The aim is to identify, among 12 films that contain gallium, a crystal whose band gap is 1.355 eV to within 0.060 eV. Candidates are calculated one after another with LDA using CP2K.

For reference, the mean nearest-neighbour distances of the candidates, taken from earlier calculations, are as follows.

| candidate | crystal structure | film | mean nearest-neighbour distance (Å) |
|---|---|---|---|
| GaIn2As3(100) | Imm2 | 8.4 Å | 2.489 |
| ZrGa3(100) | – | 10 Å, Ga at the surface | 2.694 |
| AlGaB2N4(11-20) | P3m1 | 4.3 Å | 1.569 |
| GaIn2P3(010) | Imm2 | 12.1 Å | 2.409 |
| Al4Ga3In2N9(010) | – | 14 Å, In at the surface | 1.911 |
| GaInP2(11-20) | R3m | 7.9 Å | 2.303 |
| AlGaSbP(11-20) | R3m | 4.1 Å | 2.361 |
| GaAlP2(001) | Pmmn | 21.6 Å | 2.476 |
| AlGaCu2O4(10-10) | P-3m1 | 10.1 Å | 1.851 |
| Ga2O3(001) | C2/m | 11.4 Å | 1.841 |
| Ga2Cu2Te3S(110) | – | 8 Å, S at the surface | 2.395 |
| Zr5Al6Ga9(100) | – | 10 Å, Al at the surface | 2.693 |

Among films that contain gallium, a larger mean nearest-neighbour distance has mostly gone with a smaller band gap in earlier results, and the search uses this as a guide.

1. Calculated first, Zr5Al6Ga9(100) has a band gap of 0.000 eV.
2. Too low, so the search moves to a smaller mean nearest-neighbour distance. Ga2O3(001), with 1.841 Å, gives 1.125 eV.
3. A straight line through the last two results puts the target at a mean nearest-neighbour distance of about 1.667 Å. Of the remaining candidates, AlGaB2N4(11-20) comes nearest (1.569 Å) and gives 1.510 eV.

The search ended without a match. Taken together, the results so far and the search rule place the wanted crystal at a mean nearest-neighbour distance between 1.569 Å and 1.841 Å, but none of the untried candidates falls in that range. The closest result was that of AlGaB2N4(11-20), at 1.510 eV.